# Density of LiAu2Sb2 (I4/mmm) and the pressure required for a given value

At what pressure does the density of LiAu2Sb2 (I4/mmm) reach 8.799 g/cm³, within 0.020 g/cm³? Calculations with PET-OMat-S in UPET are used to answer this. Only the settings 0, 0.5, 1, 1.5 and 2 GPa may be used for the runs.

The initial run is made at 0 GPa and gives 8.444 g/cm³.

It is known that pressure raises the density. With the current value too low, the appropriate next setting is therefore 0.5 GPa, giving 8.569 g/cm³.

Linear estimation from the last two runs suggests 1.42 GPa. Taking the nearest available setting, 1.5 GPa, one obtains 8.793 g/cm³.

The search concludes at 1.5 GPa, where the value of 8.793 g/cm³ satisfies the target of 8.799 g/cm³, after three runs.